Search over thickness of a hydrogen-capped film with (110) faces for a given minimum direct gap of GeSn (zinc blende)

Which thickness of a hydrogen-capped film with (110) faces brings the minimum direct gap of GeSn (zinc blende) to 1.9 eV, within 0.1 eV? Calculations with RPBE, done in SIESTA 5.4.2, settle this. Before these calculations, the structures had been relaxed with PBE. The choice of setting is limited to 4.4, 6.6, 8.8 and 11 Å.

The first run, at 8.8 Å, gives 0.7 eV. This is too low. The direction is not yet known, so a second run is made at 11 Å. It gives 0.5 eV. The direction was wrong. The next run is at 4.4 Å. Result: 1.9 eV. The target 1.9 eV is met within the tolerance. The search ends here.